Adjustment of pressure to reach a chosen lattice parameter c for SrZrAl2O6 (P4/mmm)

At which pressure the lattice parameter c of SrZrAl2O6 (P4/mmm) reaches 7.3133 Å, within 0.0060 Å, is determined below by a series of rigid-ion Morse calculations in LAMMPS 22 Jul 2025. The available runs are restricted to the settings 0, 3, 6 and 9 GPa.

The search starts at 6 GPa, where the result is 7.3313 Å. As the current value is too high and pressure usually shortens the lattice parameters, the search moves to 9 GPa. The result there is 7.3020 Å. Neither 6 GPa nor 9 GPa, which are neighbours among the available settings, gives a result within the tolerance, although the target of 7.3133 Å lies between them. The nearest is 9 GPa with 7.3020 Å. Interpolating linearly, the target would be reached at about 7.8 GPa.